Which pressure gives WMoSeS3 (P3m1) a lattice parameter a of 3.1624 Å? The tolerance is 0.0010 Å. Runs with MACE-MPA-0+D3(BJ) in MACE 0.3.16 settle this. Runs are available only at the following settings: 0, 1, 2 and 3 GPa.

The search starts at 0 GPa. The value there is 3.1854 Å. The result up to now is too high. The relevant fact is that pressure usually shortens the lattice parameters. This points toward 1 GPa. At 1 GPa the value is 3.1776 Å. A linear estimate from the last two runs puts the target near 2.9 GPa. The run is made at 3 GPa, the closest setting. The result is 3.1629 Å. This lies within the tolerance, and the search ends.